Matching a desired bulk modulus within a set of crystals that contain germanium

Our question is which of 9 crystals that contain germanium has a bulk modulus equal to 57.1 GPa, within a tolerance of 6.0 GPa. We answer it by calculating one candidate at a time, with SevenNet-0 in SevenNet. Earlier calculations have already given the formation energy of every candidate. These values are collected in the following table.

| candidate | structure | formation energy (eV/atom) |
|---|---|---|
| YInSiGeO7 | P1 | -2.460 |
| ZrHfSiGeO8 | Pmmm | -2.612 |
| CoPtSiGe | Pm | -0.537 |
| Co3IrSi3Ge | Pm | -0.517 |
| Ni6Pt2Si7Ge | Pm | -0.524 |
| ZnGeN2 | R3m | -0.080 |
| CrFeCoGe | F-43m | -0.150 |
| CoPdSiGe | Pm | -0.502 |
| InGe | zinc blende | 0.163 |

For crystals that contain germanium, earlier results suggest a simple rule: where the formation energy is higher, the bulk modulus is mostly lower. We let this rule guide the search.

The first candidate is CoPdSiGe, with a calculated bulk modulus of 163.6 GPa.

We are above the target, so we look for a higher formation energy. The choice falls on InGe, with 0.163 eV/atom, which gives 42.3 GPa.

A straight line through the last two results places the target at a formation energy of about 0.082 eV/atom. Of the remaining candidates, ZnGeN2 comes nearest, with -0.080 eV/atom, and it gives 155.8 GPa.

After three runs, the search can be brought to a close. The results so far, read together with the guiding rule, place the formation energy of the wanted crystal between -0.080 eV/atom and 0.163 eV/atom. None of the candidates not yet tried lies in this interval. The nearest value obtained was that of InGe, at 42.3 GPa.